This section determines, by GFN1-xTB calculations in tblite, the pressure that brings the change in volume per atom of Ge5Sn (Cm) to -2.08 % with a tolerance of 0.10 %. Calculations can be run only at the following settings: 0.5, 1, 1.5 and 2 GPa.

The search begins at 0.5 GPa, where the value is -0.72 %. The first run was made at one end of the range of settings, and its value came out too high. Only settings on one side of it therefore remain, so 1.5 GPa was run next, giving -2.07 %. This is within tolerance of the target, so the search ends here.